Calculations with LDA in SIESTA 5.4.2 serve to find the pressure at which the density of Ti5Te4 (I4/m) equals 6.75 g/cm³ within 0.01 g/cm³. No settings other than 0, 0.5, 1 and 1.5 GPa were accessible to the calculations.

At 0.5 GPa, the first run yields 6.79 g/cm³.

It is known that pressure raises the density. As the current value is too high, the next run uses 0 GPa and gives 6.75 g/cm³. This falls within the tolerance, which concludes the search.